**Selection of a crystal with a chosen effective hole mass from crystals that contain nitrogen**

Among 15 crystals that contain nitrogen, one is sought whose effective hole mass equals 1.53 mₑ to within 0.05 mₑ. Candidates are calculated one by one with PBE in VASP. Earlier calculations provide the following minimum direct gap for the candidates.

<table>
<tr><th>candidate</th><th>minimum direct gap (eV)</th></tr>
<tr><td>YScAl2Ga4N8 (I-4m2)</td><td>2.19</td></tr>
<tr><td>RbTiCuN2 (P-4m2)</td><td>1.19</td></tr>
<tr><td>InAlN2 (P-6m2)</td><td>1.13</td></tr>
<tr><td>ScGa3In4N8 (Pm)</td><td>0.48</td></tr>
<tr><td>Cu3Ag3N2 (P-4m2)</td><td>0.61</td></tr>
<tr><td>Hf3Ti3N8 (Imm2)</td><td>0.95</td></tr>
<tr><td>MgGeC2N4 (C2/m)</td><td>1.55</td></tr>
<tr><td>Li6Br3N (I4/m)</td><td>2.38</td></tr>
<tr><td>YScN2 (P3m1)</td><td>2.02</td></tr>
<tr><td>Sc3Al4InN8 (R-3m)</td><td>1.41</td></tr>
<tr><td>ScAlGaN3 (I4mm)</td><td>0.85</td></tr>
<tr><td>AlGa4N5 (I-4m2)</td><td>1.94</td></tr>
<tr><td>InAlN2 (Pmn2_1)</td><td>1.00</td></tr>
<tr><td>Ti2SiN4 (I-42d)</td><td>1.24</td></tr>
<tr><td>Sc4In3N7 (R3m)</td><td>1.40</td></tr>
</table>

For crystals that contain nitrogen, earlier results indicate that the effective hole mass is mostly larger where the minimum direct gap is larger. This serves as a guide. The search starts with ScAlGaN3, which gives 0.33 mₑ. Since the value is too low, the search moves to a larger minimum direct gap. AlGa4N5, with 1.94 eV, gives 0.41 mₑ. A value below the target calls for a larger minimum direct gap. The choice is Li6Br3N, whose minimum direct gap is 2.38 eV, and its result is 2.38 mₑ. By a linear estimate from the last two results, the target corresponds to a minimum direct gap near 2.19 eV. YScAl2Ga4N8, with 2.19 eV, is the closest remaining candidate and gives 1.52 mₑ. The result matches the target of 1.53 mₑ within the tolerance. This crystal is the one looked for.